### Finding the right pressure for a chosen density in TiTaRu2 (P4/mmm)

At which pressure does the density of TiTaRu2 (P4/mmm) reach 12.478 g/cm³, within 0.020 g/cm³? Calculations with PBEsol in VASP can answer this. Runs were possible at a fixed set of settings only. These were 0, 2, 4 and 8 GPa.

The first run is at 0 GPa. It gives 12.117 g/cm³. The search tries 4 GPa next and gets 12.304 g/cm³. The reason for this choice is simple. The value was too low, and pressure raises the density.

A linear estimate from the last two results points to about 7.7 GPa. We run the closest setting, 8 GPa, and get 12.483 g/cm³. That meets the target of 12.478 g/cm³, so the search is over.

The table below lists every run described above, in the order they were made.

| pressure (GPa) | density (g/cm³) |
|---|---|
| 0 | 12.117 |
| 4 | 12.304 |
| 8 | 12.483 |